Finding the pressure that gives Cs2CuSbF6 (P4/mmm) a chosen lattice parameter c

The question here is at which pressure the lattice parameter c of Cs2CuSbF6 (P4/mmm) reaches 8.66 Å, within 0.08 Å. We answer it with PBE+D3(BJ) calculations in GPAW 26.7.0. The settings we can run are 0, 2.5, 5 and 10 GPa, and those are the only ones available to us.

We begin at 0 GPa, which gives 10.26 Å. Here the physics tells us where to go: pressure usually shortens the lattice parameters. Our value is too high, so we step to 2.5 GPa and get 9.39 Å. The linear estimate from the last two runs is about 4.6 GPa. We take 5 GPa, the nearest setting we have, which gives 8.97 Å. Closer, but not there yet. Going further, to 10 GPa, gives 8.62 Å. This result is close enough to the target of 8.66 Å, which ends the search.